To identify a crystal with a minimum direct gap of 6.49 eV (tolerance 0.10 eV) among 12 crystals of three elements, candidates were calculated sequentially with PW91 in GPAW 26.7.0.

Values of formation energy for each candidate, from earlier calculations, are listed below.

\begin{tabular}{lr}
\hline
candidate & formation energy (eV/atom) \\
\hline
CdPb2Se3 (P-3m1) & -0.54 \\
MgSnN2 (I-42d) & -0.36 \\
Ga2AsP (R3m) & -0.38 \\
Zn3CdSe4 (Amm2) & -0.65 \\
SiGeO4 (Cmmm) & -2.09 \\
GaAlN2 (P4/mmm) & -0.59 \\
SnSiO4 (I-4) & -2.05 \\
Al3As2P (I-4m2) & -0.57 \\
MgSiN2 (I-42d) & -1.14 \\
LaLuF6 (P2/m) & -4.04 \\
K5AgSe3 (P-62m) & -0.88 \\
AlGaSe3 (Cm) & -0.64 \\
\hline
\end{tabular}

For crystals of three elements, earlier results indicate that a higher formation energy mostly goes with a smaller minimum direct gap. The next candidate is chosen on this basis.

1. For SiGeO4, the first candidate, the calculated minimum direct gap is 2.63 eV.
2. The result falls short of the target. The next candidate has a lower formation energy: LaLuF6 (-4.04 eV/atom), which gives 6.45 eV.

This is the required crystal. The search is complete after two runs.